Among 15 single layers, I searched for one with an electron affinity of 3.2 eV, within 0.1 eV. The calculations used PBE in GPAW 26.7.0, one candidate per run. The crystal structures had been relaxed beforehand with PBEsol, a different method from the one used here.

From earlier calculations we have the band gap for each candidate:

| candidate | band gap (eV) |
|---|---|
| CrBr2Cl | 1.67 |
| SnSO4 | 4.40 |
| HfSe2 | 0.50 |
| Sc2Sb2Te3S3 | 0.90 |
| GeO | 2.11 |
| Zr4Se3S5 | 0.56 |
| Zr2HfS6 | 1.00 |
| NaNbCl6 | 2.36 |
| CdBiS2Cl | 1.31 |
| HfSn3Se3S5 | 0.44 |
| Sn4TeSe4S3 | 0.72 |
| CrBr3 | 1.67 |
| CrI3 | 1.36 |
| CrCl3 | 1.90 |
| Li3AlGa2S6 | 2.79 |

For single layers, earlier results link the two properties in opposite directions. Those with a larger band gap mostly have a smaller electron affinity. I picked candidates on that basis.

1. CrBr3 came first. Its electron affinity is 4.5 eV.
2. That is too high. So the next candidate has a larger band gap: Li3AlGa2S6, at 2.79 eV. It gives 4.2 eV.
3. Too high, so I picked SnSO4, whose band gap is larger at 4.40 eV. Its result is 3.3 eV.

This is the one. The search among the crystals stops here.